Screening crystals that contain selenium for a target transverse speed of sound

Aim: a crystal among 10 crystals that contain selenium with a transverse speed of sound of 1.72 km/s, within 0.03 km/s. Method: PBEsol in the unnamed code, one candidate at a time.

From earlier calculations I already have the volume per atom for every candidate:

| candidate | volume per atom (Å³) |
|---|---|
| InCuSeS (Cc) | 22.3 |
| CdCu2SiSeS3 (Cm) | 19.4 |
| Ga2Ag2TeSe3 (Fmm2) | 25.6 |
| Al2CuPSe2 (I-4m2) | 21.0 |
| In2CuPSe2 (I-4m2) | 24.5 |
| ZnCd5Te4Se2 (P3m1) | 31.0 |
| Hg5Se2S3 (I-4m2) | 26.7 |
| LiGa2AgSe4 (I-4) | 23.6 |
| Ga2CuAgTeSe3 (P1) | 24.1 |
| AlAgSiTeSe3 (P1) | 25.3 |

I guide the choice by a trend seen in earlier results for crystals that contain selenium: those with a larger volume per atom mostly have a lower transverse speed of sound.

I start with CdCu2SiSeS3. Its transverse speed of sound comes out as 2.49 km/s. With the result above the target, I go to a larger volume per atom and calculate AlAgSiTeSe3 (25.3 Å³). It gives 2.00 km/s. Too high. The next candidate has a larger volume per atom: Hg5Se2S3 (26.7 Å³). The result is 1.39 km/s. From a straight line through the previous two points, I expect the target at a volume per atom of roughly 25.9 Å³. I calculate Ga2Ag2TeSe3 (25.6 Å³), the nearest one left, and obtain 1.73 km/s. The result is close enough to 1.72 km/s, so this crystal is my answer.